**Band gap of ZnO (wurtzite) as a function of uniaxial strain along z**

Search for the uniaxial strain along z that brings the band gap of ZnO (wurtzite) to 0.70 eV, within 0.01 eV. The values are calculated with PBEsol in the unnamed code. The set of possible settings is fixed. It consists of -3, -2.4, -1.8, -1.2, -0.6 and 0 %.

A first calculation at −0.6 % yields 0.72 eV. Too high. A single run cannot tell which way to go. The next run is at −1.8 %: 0.75 eV.

Draw a straight line through the last two results. It meets the target at roughly +0.20 %. Next run: 0 %, giving 0.70 eV. That meets the tolerance, and the search stops after three runs.